**Finding the strain along [1-100] under uniaxial stress at which BN (P6_3/mmc) reaches a target minimum direct gap**

The minimum direct gap of BN (P6_3/mmc) should come to 3.30 eV, within 0.01 eV. Calculations in GPAW with LDA show at which strain along [1-100] under uniaxial stress this happens. Runs are possible only at -1.5, 0, +1.5 and +3 %.

At 0 %, the first result is 3.36 eV. That is too high. One run does not show which way to go, so a second run follows at +1.5 %. It gives 3.31 eV. The value falls within the tolerance. No further run is needed.